At which thickness of a hydrogen-capped film with (001) faces does the electron affinity of SiGe (Pmma) reach 3.649 eV, within 0.020 eV? Calculations with PBE in VASP answer this. Values are available at 5.6, 11.2, 16.8 and 22.4 Å. Other settings have no entries.

We start at 16.8 Å. This gives 3.792 eV.

Too high. A single run gives no direction, so we try 11.2 Å. The result is 3.657 eV. The target is met within the tolerance. The search ends after two runs.